The goal is a lattice parameter a of 5.0736 Å for ZrAlCu (Imma), within 0.0004 Å. We change the share of Zr replaced by Hf and calculate the lattice parameter a with PBEsol, using VASP 6.6.1. Only the settings 0, 8.33, 12.5 and 25 % can be used for the runs.

First we calculate at 12.5 %. This gives 5.0724 Å. The value is too low. We do not yet know the direction. A second run at 8.33 % gives 5.0735 Å. This is within the tolerance, so the search ends.